This memo records a search for the thickness of a film with (001) faces at which NiSi (P2_13) reaches a mean nearest-neighbour distance of 2.3252 Å, give or take 0.0006 Å. All runs use PET-OMat-S in UPET. Runs are available only at 4.5, 6.7, 8.9 and 11.2 Å.

My first setting was 8.9 Å, which gives 2.3236 Å.

The value is below the target. With only one point I cannot tell which way to move, so I ran a second calculation at 11.2 Å, which gives 2.3250 Å.

The result is within tolerance of the target, so no further runs are needed. Total: two runs.